To find, among 12 crystals of space group Cm, the one with a mean nearest-neighbour distance of 1.952 Å, within 0.020 Å, I calculated the candidates one by one using MACE-MPA-0 in MACE.

Below is a table of the candidates with their mean atomic mass, known in advance.

```
candidate      mean atomic mass (u)
Ta5NbC3                       114.9
ZnAlGa3CdO8                    38.7
Al2Ga2AsP2N                    43.0
MgZn5Al3GaO12                  31.5
TaCrWAsP2                      92.3
AlGa3In2AsP5                   58.0
Al5CoPt                        55.6
AlGa4InAs2P4                   57.9
KScCd2F8                       38.4
ScAlGa6In4N12                  46.6
Si5Sn2Pb                       73.1
Al8In2Sb4AsP5                  58.1
```

The choice was guided by earlier results for crystals of space group Cm, where those with a higher mean atomic mass mostly also have a larger mean nearest-neighbour distance.

1. To begin with I took Al8In2Sb4AsP5, which gave 2.462 Å.
2. To bring the value down, the next candidate needed a lower mean atomic mass, so I took MgZn5Al3GaO12 (31.5 u), which gave 1.949 Å.

That makes this crystal the one being looked for, and the search stops here.